Search among sheets that contain selenium for a target electron affinity

I looked among 11 sheets that contain selenium for an electron affinity of 4.84 eV, within 0.05 eV. The electron affinity was calculated for one candidate after another, with rev-vdW-DF2 in VASP 6.6.1. The structures used here were relaxed beforehand with PBE+D3(BJ). Earlier calculations give the band gap of all candidates, as listed below.

\begin{tabular}{lrr}
\hline
candidate & form & band gap (eV) \\
\hline
Mo2SeS3 & single layer & 1.70 \\
ZrHf2Se6 & 2 layers & 0.33 \\
MoSe2 & 2 layers & 1.07 \\
Zr2HfSe6 & 2 layers & 0.28 \\
GeAsSe & 2 layers & 1.60 \\
MoSeS & 4 layers & 0.66 \\
Bi2Te2Se & single layer & 0.87 \\
WMoSe2S2 & single layer & 1.73 \\
WMoSe4 & 5 layers & 0.85 \\
ZrHf3Se7S & 2 layers & 0.38 \\
InSe & 2 layers & 0.95 \\
\hline
\end{tabular}

For sheets that contain selenium, earlier results indicate that a larger band gap mostly goes with a smaller value of electron affinity, and I chose the candidates with this in mind. For the first candidate, ZrHf3Se7S, the electron affinity is 5.31 eV. The result lies above the target, so the next candidate was WMoSe4, with a larger band gap of 0.85 eV. Its result is 4.25 eV. The linear estimate from the last two results is a band gap of about 0.59 eV. Among the remaining crystals, MoSeS with 0.66 eV is nearest, and its result is 4.87 eV. So this is the crystal that the search was meant to find, reached after three runs.